Which of these 11 crystals that contain niobium has a density of states near the Fermi level of 0.33 states/eV per atom, within 0.02 states/eV per atom? The density of states near the Fermi level is calculated for one candidate at a time with BLYP in VASP 6.6.1. From earlier calculations, we already know the mean nearest-neighbour distance of every candidate. The table lists them.

```
candidate  structure  mean nearest-neighbour distance (Å)
Zr3NbC4         Cmmm                                 2.33
Nb2AlN          R-3m                                 2.40
ZrNbIr2         Amm2                                 2.71
TiNbAl2       P4/mmm                                 2.87
Nb2Ru         I4/mmm                                 2.82
Hf3NbN4         Pmmm                                 2.25
ZrNb3C4         Cmmm                                 2.28
TiNb2Si2      P4/mbm                                 2.56
NbN          WC type                                 2.28
NbSiAs        P4/nmm                                 2.67
NbMo5         P4/mmm                                 2.79
```

In earlier results for crystals that contain niobium, the density of states near the Fermi level was mostly higher where the mean nearest-neighbour distance was larger. This helps decide which candidate to try.

1. We start with Nb2AlN and get 0.72 states/eV per atom.
2. That is too high, so next is a crystal with a smaller mean nearest-neighbour distance. This is Hf3NbN4, at 2.25 Å, and it gives 0.35 states/eV per atom.

Found it after two runs. The search ends.